Screening crystals of four elements for a given Debye temperature

The aim is to find which of 10 crystals of four elements has a Debye temperature of 569 K, to within 10 K. The Debye temperature is calculated for one candidate at a time with PET-OMat-S in UPET.

The mean nearest-neighbour distance of each candidate is known from earlier calculations and is listed below.

```
candidate   structure  mean nearest-neighbour distance (Å)
TiAl4CoNi2         Pm                               2.4294
TaV2Mn3Sn2       Amm2                               2.6436
Zn3HgSeS3        P3m1                               2.4045
Ti4Co4NiRu     P4/mmm                               2.5396
AlB5P2N4           Cm                               1.5957
Ag2AuPdSn2     P4/nmm                               2.8021
HfTa2NbC4        C2/m                               2.2471
GaIn2As2P        Immm                               2.6938
TlFeAg2S4         I-4                               2.3734
In4CdP4Se         R3m                               2.5787
```

In earlier work on crystals of four elements, those with a larger mean nearest-neighbour distance were mostly found to have a lower Debye temperature. Candidates are picked with this in mind.

TaV2Mn3Sn2 is taken first, and its Debye temperature is 328 K. Since the result is below the target, TlFeAg2S4 is chosen next for its smaller mean nearest-neighbour distance of 2.3734 Å. Its result is 193 K. TlFeAg2S4 does not follow the expected trend: its result is further from the target. The mean nearest-neighbour distance alone is therefore not a reliable guide, and the search carries on. Since the result is below the target, AlB5P2N4 is chosen next for its smaller mean nearest-neighbour distance of 1.5957 Å. Its result is 758 K. The result lies above the target. The next choice, HfTa2NbC4, has a larger mean nearest-neighbour distance of 2.2471 Å and gives 563 K. This meets the target of 569 K to within tolerance, and the search among the crystals ends.